### Matching a target band gap within a set of crystals of space group P2_1/m

The question is which of 9 crystals of space group P2_1/m has a band gap of 1.9 eV, within 0.1 eV. The band gap is calculated for one candidate at a time with PW91 in GPAW 26.7.0. For the structures themselves, a relaxation with PBE was done first, and these calculations start from it. Each candidate's mean atomic mass is known beforehand and shown below.

```
candidate	mean atomic mass (u)
ZrTiS4	44.56
ZrTiO4	33.85
GeSn2Te2Se	107.37
ZrTiSe4	75.83
NiPtSiGe	88.62
NbMoAs2	84.67
CoNiSiGe	54.59
NaHO	13.33
MgSnO2	43.75
```

Earlier results for crystals of space group P2_1/m suggest that a higher mean atomic mass usually goes with a smaller band gap, and we use that to guide the choice.

First up is ZrTiS4, and its band gap is 0.6 eV. That falls short, so the next candidate is ZrTiO4, with a lower mean atomic mass of 33.85 u. Its result is 2.8 eV. Drawing a straight line through the last two points, the target corresponds to a mean atomic mass near 38.23 u. The nearest remaining crystal is MgSnO2 (43.75 u), which gives 2.0 eV. This crystal matches the target within tolerance, which ends the search.